The question is simple: for which biaxial strain in the (0001) plane does the volume per atom of Ti3Ga (P6_3/mmc) come to 16.003 Å³, within a margin of 0.030 Å³? Calculations with PBEsol in VASP 6.6.1 supply the answer. Any answer has to come from a short list, since runs are available at -1.5, -0.75, 0, +0.75 and +1.5 % and nowhere in between.

Starting at 0 %, we obtain 15.665 Å³. So far the value is too low. Since stretching a crystal usually gives it more volume, the next setting to try is +0.75 %, which gives 15.832 Å³. Drawing a straight line through the two most recent results puts the target near +1.52 %. We run at +1.5 %, the closest setting on offer, and get 15.990 Å³. Close enough to the target of 16.003 Å³, that result ends the search.